The goal was to identify which of 11 crystals that contain platinum has a density of states near the Fermi level of 0.253 states/eV per atom to within 0.050 states/eV per atom. For this purpose, the density of states near the Fermi level was calculated with rSCAN in GPAW, one candidate after another. The geometries underlying these results were relaxed with r2SCAN in a preceding step. For all candidates, the mean atomic mass is available in advance and is summarized below.

| candidate | structure | mean atomic mass (u) |
|---|---|---|
| PtIrW2 | Pmm2 | 189 |
| Pt3Rh | Cmmm | 172 |
| PtO2 | fluorite | 76 |
| CoNi2PtSi4 | Pm | 60 |
| ZrTaZnPt | P4mm | 133 |
| Pt3Ru | Cu3Au type | 172 |
| Al3PtRu2 | P4/mmm | 80 |
| PdPt3Si3Ge | Pm | 106 |
| PtO2 | rutile | 76 |
| Al4CuPt | I422 | 61 |
| NbPt | R-3m | 144 |

The choice of candidates was guided by earlier results for crystals that contain platinum, in which a higher mean atomic mass mostly goes together with a higher density of states near the Fermi level. The first candidate, PtO2 (fluorite), gives a density of states near the Fermi level of 0.523 states/eV per atom. The value exceeds the target, and we therefore selected CoNi2PtSi4, whose mean atomic mass of 60 u is lower. Its calculation gives 0.264 states/eV per atom. Its value matches the target of 0.253 states/eV per atom within the tolerance, so this is the crystal that was sought.